Identifying, among crystals of three elements, a crystal with a given band gap

Which of 11 crystals of three elements comes to a band gap of 3.65 eV, within 0.08 eV, was determined through successive LDA calculations in GPAW, one candidate per run. The atomic positions and cell shapes had been optimized beforehand with r2SCAN.

Each candidate's mean atomic mass, which is known in advance, appears in the following table.

```json
[
  {"candidate": "Cd3TeSe2 (P3m1)", "mean atomic mass (u)": 104},
  {"candidate": "NaGeI3 (cubic perovskite)", "mean atomic mass (u)": 95},
  {"candidate": "ZnHg3S4 (P-43m)", "mean atomic mass (u)": 99},
  {"candidate": "Ti3Co2Cu (P4/mmm)", "mean atomic mass (u)": 54},
  {"candidate": "ScAgO2 (R-3m)", "mean atomic mass (u)": 46},
  {"candidate": "NaHgBr3 (cubic perovskite)", "mean atomic mass (u)": 93},
  {"candidate": "Sn2SO3 (R-3m)", "mean atomic mass (u)": 53},
  {"candidate": "K2PtBr4 (P4/mmm)", "mean atomic mass (u)": 85},
  {"candidate": "Al3InO6 (R3)", "mean atomic mass (u)": 29},
  {"candidate": "Cd2TeS (Cm)", "mean atomic mass (u)": 96},
  {"candidate": "AlGa2P3 (Cm)", "mean atomic mass (u)": 43}
]
```

The choice was guided by earlier results for crystals of three elements, in which a higher mean atomic mass usually accompanied a smaller band gap.

1. A calculation for ZnHg3S4, the first candidate, yields 0.00 eV.
2. Since the value falls short of the target, the next candidate is Al3InO6, whose mean atomic mass is lower at 29 u. Its result is 3.66 eV.

This crystal is therefore the one that was sought, and the search ended there.